## Finding the strain along [0001] under uniaxial stress at which InN (wurtzite) reaches a target maximum zone-centre phonon frequency without LO shift

This search varies the strain along [0001] under uniaxial stress for InN (wurtzite) until its maximum zone-centre phonon frequency without LO shift comes within 1 cm⁻¹ of 538 cm⁻¹. Each run uses PBE in GPAW 26.7.0. Runs are possible only at -1.5, 0, +1.5 and +3 %.

We start at 0 % and get 544 cm⁻¹.

The value lies above the target, and a single point gives no direction. We therefore try +1.5 % and get 538 cm⁻¹. The value falls within the tolerance. No further run is needed.